We want to know at which pressure the Fermi velocity of Mo (bcc) comes to 7.965 ×10⁵ m/s, allowing a deviation of 0.010 ×10⁵ m/s. Calculations with PBE in Quantum ESPRESSO give the answer. You may choose only among 0, 2, 4, 6 and 8 GPa, since no other settings can be run.

As a starting point, we take 0 GPa. The result is 7.852 ×10⁵ m/s. The first run was made at an extreme setting, and the result was below the target. This leaves settings on one side only. We therefore try 4 GPa next and obtain 7.966 ×10⁵ m/s. Since this is close enough to 7.965 ×10⁵ m/s, the search is complete.